### Searching crystals of space group P3m1 for one with the wanted Debye temperature

To find which of 10 crystals of space group P3m1 has a Debye temperature within 10.00 K of 123.30 K, I calculated the candidates in turn with SevenNet-0+D3(BJ), using SevenNet. These are the candidates, each with its known mean atomic mass:

| candidate | mean atomic mass (u) |
|---|---|
| Y3ScAl4In4N12 | 44 |
| YSc3Al4In4N12 | 40 |
| YScGaN3 | 41 |
| MgZnCd2O4 | 47 |
| Zn4TeSeS2 | 67 |
| MgZnCd2S4 | 55 |
| Rb2KNb3O9 | 42 |
| MgZnCd2Se4 | 79 |
| AlGa3In2N6 | 46 |
| MgHgTe2 | 120 |

Earlier results for crystals of space group P3m1 show that those with a higher mean atomic mass mostly have a lower Debye temperature, so I used that to guide my choice.

For YSc3Al4In4N12, my first calculation, I got 538.25 K. That was too high. I tried MgHgTe2 next, with a mean atomic mass of 120 u, which is higher, and found 127.11 K. That makes this the crystal I was after, matching 123.30 K closely enough.